**Finding the pressure that sets the elastic constant C12 of BaClF (P4/nmm)**

For BaClF (P4/nmm), the pressure is changed until the elastic constant C12 is 55.31 GPa, within 1.00 GPa. All runs are done with PET-OMAD-S in UPET. Only the values 0, 1.5, 3 and 6 GPa can be sampled in the calculations.

A first run at 3 GPa yields 40.83 GPa. The result is below the target. A single run cannot show the direction, so the next run is at 1.5 GPa. It gives 34.28 GPa. The last two runs, joined by a straight line, point to about 6.3 GPa. At 6 GPa, the nearest available setting, the result is 55.50 GPa. This meets the target of 55.31 GPa within the tolerance. The search ends.